Finding the biaxial strain in the (110) plane that sets the mean nearest-neighbour distance of TiH2 (fluorite)

At which biaxial strain in the (110) plane does the mean nearest-neighbour distance of TiH2 (fluorite) reach 1.8958 Å, within 0.0010 Å? We answer this with PET-OMat-S calculations in UPET 0.3.1. Calculations exist for -2.25, -1.5, -0.75 and 0 % and for no other settings.

A first calculation at 0 % returns 1.9174 Å.
The value so far is too high. Since stretching a crystal usually moves its atoms apart, the next setting is -1.5 %. It gives 1.9038 Å.
From the last two runs, a straight line hits the target at roughly -2.38 %. At -2.25 %, the closest setting, the result is 1.8959 Å.
This is within the tolerance, so the search ends.